Finding the biaxial strain in the (0001) plane that gives NbMnAs2 (P-3m1) a target maximum atomic spin moment

The question is which biaxial strain in the (0001) plane gives NbMnAs2 (P-3m1) a maximum atomic spin moment of 2.86 μB, within 0.02 μB. Runs at several settings with r2SCAN in VASP answer it. These calculations start from structures that had already been relaxed with PBEsol. For reference, the available settings are -2, -1, 0, +1 and +2 %, and no others.

At +2 %, the first calculation yields 3.29 μB. A value above the target at the outermost setting leaves settings on one side only. The next, 0 %, yields 3.09 μB. A linear estimate based on the two most recent runs points to about -2.3 %. Running at the nearest setting, -2 %, gives 2.85 μB. The value is now close enough to 2.86 μB, and the search ends after three runs.